The question here is at which share of Ti replaced by Hf the mean nearest-neighbour distance of ZrTi3O8 (C222) reaches 2.00 Å, within 0.01 Å. It is answered with PBE calculations in VASP. For this question the available runs cover 0, 33.3, 66.7 and 100 % only.

Starting at 66.7 %, the calculation gives 2.02 Å. This is too high, and since a single run does not show which way to go, a second one is made at 100 %, giving 2.07 Å. The last step went the wrong way, so the next run is at 0 %, on the other side, and gives 1.96 Å. By a linear estimate from the last two runs, the target should lie near 36 %. Using the closest available setting, 33.3 %, gives 2.00 Å. With this the result falls inside the tolerance, so no further runs are needed.

The following table gathers all of these runs in the order in which they were carried out.

| share replaced (%) | mean nearest-neighbour distance (Å) |
|---|---|
| 66.7 | 2.02 |
| 100 | 2.07 |
| 0 | 1.96 |
| 33.3 | 2.00 |